Screening of crystals that contain mercury for a given bulk modulus

From a set of 13 crystals that contain mercury, a crystal with a bulk modulus of 83.9 GPa, within 2.0 GPa, is to be found. For this, PBEsol calculations in VASP are carried out on one candidate after another. The table below lists the volume per atom of each candidate, as obtained in earlier calculations.

```
candidate,structure,volume per atom (Å³)
LuVHg,I4mm,20.38
Hg4TeSe3,P-43m,30.38
Ag2HgSiTe4,I-42m,30.60
BeHg2Te3,P3m1,30.31
In2HgSe4,I-4,28.27
KHgS,C2/m,27.52
Zn2HgS3,P3m1,21.19
Ag2HgI4,P-42m,36.17
Mg2ZnHgSe4,Cm,25.85
Cu2HgSiTe3S,Cm,25.04
MgHg2Te3,I-4m2,34.19
HgS,zinc blende,25.53
Y2ZnHg,Heusler,23.40
```

Earlier results for crystals that contain mercury show that those with a larger volume per atom mostly have a lower bulk modulus. This guides the choice of candidates.

For Ag2HgI4, the first candidate, the result is 15.8 GPa. To bring the result up, a candidate with a smaller volume per atom is needed. The next calculation is for LuVHg, with a volume per atom of 20.38 Å³, and gives 84.7 GPa. The crystal thus meets the target of 83.9 GPa, and the search concludes.